Using UPET 0.3.1 with PET-OMat-S, we determined which pressure brings the volume per atom of Si5Ge2Sn (P3m1) to 22.6 Å³, allowing a deviation of 0.1 Å³. Runs are available at 0, 2, 4 and 6 GPa and at no other settings.

At 0 GPa, the calculated value is 22.9 Å³. The value obtained so far is too high. Since pressure lowers the volume per atom, the next run was made at 4 GPa, which gives 21.7 Å³. The results at 0 GPa and 4 GPa enclose the target. A run at the intermediate setting 2 GPa gives 22.2 Å³. Neither 0 GPa nor 2 GPa, which are neighbours among the available settings, gives a result within the tolerance, although the target of 22.6 Å³ lies between the two. The closer is 0 GPa, at 22.9 Å³. A straight-line estimate between the two results places the target at approximately 0.9 GPa.